To find the biaxial strain in the (001) plane that gives In3TlBi3Sb (Amm2) a density of 8.765 g/cm³ (within 0.010 g/cm³), we ran a series of MACE-MPA-0 calculations in MACE. For this question, the choice is limited to -1.5, 0, +1.5 and +3 %, since those are the only settings at which runs are possible.

We start at 0 %. This gives 8.684 g/cm³. The current value is too low, and stretching a crystal usually lowers its density. This points to -1.5 % as the next setting. The run gives 8.761 g/cm³. Done after two runs: the setting -1.5 % gives 8.761 g/cm³, within tolerance.